At which share of Os replaced by Ru does TiOs (CsCl type) have a volume per atom of 14.10 Å³? A deviation of up to 0.01 Å³ is accepted. The search uses PBEsol calculations run in VASP 6.6.1. Calculations can be performed at 0, 33.3, 66.7 and 100 % and at no other setting.

A first run at 66.7 % gives 14.19 Å³. This is above the target. A second point is needed to see the trend. It is taken at 0 % and gives 14.34 Å³.

The target lies the other way. The run at 100 % gives 14.10 Å³. The condition is fulfilled. No further runs are needed.